Which of 13 crystals that contain ruthenium has a density of 6.89 g/cm³, within 0.20 g/cm³? The density is calculated for one candidate at a time, with PBEsol in Quantum ESPRESSO 7.5.

For all candidates, the mean atomic mass is known in advance. The values are as follows.

| candidate | structure | mean atomic mass (u) |
|---|---|---|
| LaRu3SiSb | P-6m2 | 98.7 |
| Co3Ru | P6_3/mmc | 69.5 |
| TiNb3Al2Ru6 | P-3m1 | 82.2 |
| Co3Ir4Ru | P2 | 130.8 |
| ZnCoRuSi | F-43m | 63.4 |
| Nb3RuO8 | R-3 | 42.3 |
| BaRu3Pb2O9 | P4/mmm | 66.6 |
| RhRu3 | Cu3Au type | 101.5 |
| Ru3CN2 | Amm2 | 57.2 |
| TiRuO3 | R3c | 39.4 |
| CoPd2RuGe2 | P-6m2 | 86.4 |
| Ba2TiRuO6 | Fm-3m | 52.0 |
| RuGeO4 | Cmmm | 39.6 |

Among crystals that contain ruthenium, a higher mean atomic mass mostly goes with a higher density, according to earlier results. The search made use of this. First, BaRu3Pb2O9 is tried. It gives a density of 8.98 g/cm³. This lies above the target. A lower mean atomic mass is needed. Nb3RuO8 has 42.3 u and gives 6.82 g/cm³. This crystal is the one sought. The search needed two runs in total.